For V2CO (R-3m), I searched for the pressure that gives a Fermi velocity of 4.414 ×10⁵ m/s, within 0.006 ×10⁵ m/s. The runs used r2SCAN in VASP. Before these calculations, the structures were relaxed with PBEsol. I can only run it at 0, 1.5, 3 and 6 GPa.

Starting at 0 GPa, I got 4.371 ×10⁵ m/s. Since the first run already used a setting at the end of the range, there was nowhere to go but back. Its value had been too low. I moved to 3 GPa. That run gives 4.432 ×10⁵ m/s. The linear estimate from the last two runs is about 2.1 GPa. I used 1.5 GPa, the closest setting, and got 4.402 ×10⁵ m/s. I ran out of settings to try. The target of 4.414 ×10⁵ m/s is bracketed by 1.5 GPa and 3 GPa, which sit next to each other. Neither result is close enough. The best available is 1.5 GPa, at 4.402 ×10⁵ m/s. Drawing a straight line between the two results, the target would fall at about 2.1 GPa.